Crystals of space group Pm that contain germanium screened for a given maximum atomic spin moment

We searched 11 crystals of space group Pm that contain germanium for one with a maximum atomic spin moment of 0.84 μB, within 0.03 μB, calculating the maximum atomic spin moment of each candidate in turn with PBEsol in VASP. For each candidate, the volume per atom was available from previous calculations. These values are listed here.

```
candidate     volume per atom (Å³)
CoPd4PtSi2Ge                 13.86
Co3Pd3Si2Ge                  12.74
Co3IrSi3Ge                   12.32
Co6Ni2SiGe3                  10.99
VNi2Pd3Si2Ge                 13.25
Co3NiGe2                     11.19
Co3Ni3Si2Ge                  11.19
Co3NiSiGe                    10.77
La2MnCoSiGe                  19.69
Co8Si3Ge                     10.46
CoIr5Si2Ge                   13.58
```

For crystals of space group Pm that contain germanium, earlier results had shown that the volume per atom and the maximum atomic spin moment mostly rose together, with a larger volume per atom giving a larger maximum atomic spin moment. We relied on this when choosing.

First, Co6Ni2SiGe3 was calculated, giving a maximum atomic spin moment of 0.62 μB. The result was below the target, and we moved to a larger volume per atom with Co3IrSi3Ge (12.32 Å³), which gave 0.32 μB. With Co3IrSi3Ge, the result moved away from the target although the rule of thumb suggested otherwise, so the volume per atom was not the only factor at work. The search continued. With the result too low, we chose CoPd4PtSi2Ge, whose volume per atom of 13.86 Å³ was larger. Its calculation gave 0.85 μB. This was the crystal we had been looking for, and the search ended there.